Among 11 crystals that contain iodine, the aim is to find one whose Young's modulus equals 16.35 GPa to within 0.90 GPa. Candidates are calculated one after another with PBEsol in VASP 6.6.1.

For each candidate, the volume per atom is known from earlier calculations and is given below.

```
candidate,volume per atom (Å³)
Na2HI (P4/mmm),27.01
CaI2 (Pnnm),39.89
RbKPtI6 (F-43m),38.01
Li4I3Br (Pm-3m),24.40
Rb4I3F (Pm-3m),44.58
TlGeI3 (cubic perovskite),37.56
Zn2AsI (R3m),26.76
Rb2IBrO6 (Cm),17.77
CuAgI2 (P-4m2),29.66
Ag3IBr2 (I4/mmm),24.24
InI (Cmcm),34.66
```

Within crystals that contain iodine, earlier results link a larger volume per atom to a smaller value of Young's modulus in most cases. The candidates are chosen accordingly.

For Rb2IBrO6, the first candidate, the calculation gives 38.12 GPa. The result lies above the target. The search therefore moves to CaI2, whose volume per atom is larger at 39.89 Å³, and obtains 21.96 GPa. To bring the value down, the next candidate is Rb4I3F, with a larger volume per atom of 44.58 Å³. Its result is 15.37 GPa. The search ends without a match. According to the results obtained and the rule guiding the search, the wanted crystal should have a volume per atom between 39.89 Å³ and 44.58 Å³, yet no candidate still untried falls in this range. The nearest value, 15.37 GPa, belongs to Rb4I3F.